Among 10 films with (11-20) faces, the question is which has an electron affinity of 4.365 eV, within 0.080 eV. To answer it, candidates are calculated in turn with PBE+D4 in CP2K 2026.2. The table below lists the band gap of each candidate, taken from earlier calculations.

| candidate | crystal structure | film | band gap (eV) |
|---|---|---|---|
| BP(11-20) | wurtzite | 4.8 Å | 0.27 |
| CaCdF4(11-20) | R-3m | 7.6 Å | 3.80 |
| Li2In2SeS3(11-20) | – | 8 Å, Se at the surface | 2.20 |
| MgO(11-20) | P6_3/mmc | 5.2 Å | 2.86 |
| KBrO3(11-20) | R3m | 11.8 Å | 3.71 |
| ZnCdTe2(11-20) | P3m1 | 4.5 Å | 2.63 |
| CdSe(11-20) | wurtzite | 10.8 Å | 1.44 |
| Li2In2TeS3(11-20) | – | 8 Å, Te at the surface | 1.76 |
| Li4SeS(11-20) | R-3m | 10.4 Å | 3.16 |
| LiInS2(11-20) | – | 8 Å, S at the surface | 2.40 |

Earlier data on films with (11-20) faces show a tendency that helps here. Those with a larger band gap mostly have a smaller electron affinity, and the next candidate is chosen accordingly.

1. The first calculation, for CaCdF4(11-20), gives an electron affinity of 3.233 eV.
2. The result falls short, and the next choice is ZnCdTe2(11-20), whose band gap of 2.63 eV is smaller. It yields 2.970 eV.
3. Contrary to the rule of thumb, ZnCdTe2(11-20) takes the value further from the target. Clearly the band gap is not the only factor, and we go on. Since the result lies below the target, we turn to a crystal with a smaller band gap. This is CdSe(11-20), at 1.44 eV, and it gives 4.375 eV.

The search ends with this crystal, after three runs.